Using SevenNet-0 in SevenNet 0.13.0, I searched for the biaxial strain in the (001) plane at which In2Cu2SnSb (P-4m2) has a density of 7.101 g/cm³, to within 0.020 g/cm³. The available runs cover 0, +1.5, +3 and +4.5 % and nothing in between.

My first calculation is at 0 %. It gives 7.296 g/cm³.

With the value too high, I used what is known from physics: stretching a crystal usually lowers its density. That pointed me to +3 %, and the run gave 7.087 g/cm³.

That is close enough, so no further runs were needed.